Screening of crystals of two elements for a target mean nearest-neighbour distance

Among 9 crystals of two elements, the one with a mean nearest-neighbour distance of 2.6691 Å, within 0.0100 Å, is sought. The mean nearest-neighbour distance is calculated for one candidate at a time with r2SCAN+rVV10 in VASP.

The table below summarizes the mean atomic mass of each candidate, which does not need to be calculated.

| candidate | mean atomic mass (u) |
|---|---|
| PdSb4 (Ccce) | 118.7 |
| Al2Cu (I4/mmm) | 39.2 |
| CrSi2 (I4/mmm) | 36.1 |
| RuSb2 (Pnnm) | 114.9 |
| MoP (WC type) | 63.5 |
| VCr (CsCl type) | 51.5 |
| CdS (zinc blende) | 72.2 |
| SnTe (Pnma) | 123.2 |
| GeTe (R-3m) | 100.1 |

Candidates were chosen with reference to earlier results for crystals of two elements, which show that a higher mean atomic mass mostly goes with a larger mean nearest-neighbour distance. The first candidate is MoP, for which a mean nearest-neighbour distance of 2.4497 Å is obtained. As the value falls short of the target, a candidate with a higher mean atomic mass is chosen, namely RuSb2 (114.9 u), which yields 2.6352 Å. A crystal with a higher mean atomic mass is required because the result lies below the target. SnTe, with a mean atomic mass of 123.2 u, is calculated next and gives 2.9519 Å. A linear estimate from the two most recent results points to a mean atomic mass of about 115.8 u. The nearest remaining candidate is PdSb4, with 118.7 u, for which 2.7716 Å is obtained. The search was concluded without a match. The mean atomic mass required to reach 2.6691 Å was estimated from the preceding results and the guiding rule to lie between 114.9 u and 118.7 u, but none of the untried candidates has a value in that range. The nearest value, 2.6352 Å, was found for RuSb2.